**Finding the pressure at which BaMoO3 (cubic perovskite) reaches a chosen mean nearest-neighbour distance**

Calculations with r2SCAN in the unnamed plane-wave code are used to find out which pressure brings the mean nearest-neighbour distance of BaMoO3 (cubic perovskite) to 2.17 Å, to within 0.01 Å. No settings other than 0, 5, 10, 15 and 20 GPa can be used in the calculations.

A first run is made at 0 GPa, and it gives 2.19 Å. At this stage the value is too high. Since pressure usually brings the atoms closer together, the search moved to 5 GPa, and the calculation there gave 2.17 Å. This result is close enough to the target of 2.17 Å, and the search stops after two runs.